Goal: a mean nearest-neighbour distance of 2.4315 Å (within 0.0030 Å) for Al2GaAsP2 (P3m1), to be reached by adjusting the biaxial strain in the (10-10) plane. All runs used GFN1-xTB in tblite 0.8.0. Runs were possible only at -3, -1.5, 0, +1.5 and +3 %.

Run 1 was made at 0 % and gave 2.4114 Å. Result too low. Because stretching a crystal usually moves its atoms apart, the search moved to +1.5 %, which returned 2.4240 Å.

A straight line through the last two runs reached the target at about +2.4 %. The nearest available setting was +3 %, which gave 2.4308 Å. Target reached at +3 % with 2.4308 Å, after three runs.